For YAl2GaN4 (P-42m), the shear strain between [110] and [001] is varied until the effective hole mass reaches 1.598 mₑ within 0.010 mₑ. Each run is a PBEsol calculation in ABINIT 10.8.3. Results are available for 0, +1.8, +3.6 and +5.4 %, and nowhere in between.

The first run, at +5.4 %, gives 1.849 mₑ. Starting from an end of the range produced a value that was too high, so all remaining candidates lie on one side. Next in line is +3.6 %, with a result of 1.712 mₑ. A straight line through the last two runs reaches the target at about +2.1 %. The nearest available setting is +1.8 %, which gives 1.632 mₑ. The last step went the right way but not far enough, so the next run goes further, to 0 %. It gives 1.604 mₑ. Since this lies within the tolerance of the target, no further runs are needed.